Pt4SiGe3 (Pm): locating the biaxial strain in the (100) plane that yields a chosen density

The question is at which biaxial strain in the (100) plane the density of Pt4SiGe3 (Pm) reaches 13.31 g/cm³, within 0.01 g/cm³. Calculations with PET-MAD-S 1.6 in UPET are used to answer it. The accessible settings are limited to -1, -0.5, 0, +0.5 and +1 %, and the answer is therefore confined to these values.

The series began at 0 %, with a result of 13.21 g/cm³. The present result is too low, and because stretching a crystal usually lowers its density, the appropriate side of the range is clear. The next run, at -0.5 %, returned 13.26 g/cm³.

A straight line through the last two runs reaches the target at about -1.00 %. The nearest available setting, -1 %, gave 13.31 g/cm³. The target is reached at -1 %, with 13.31 g/cm³, after three runs.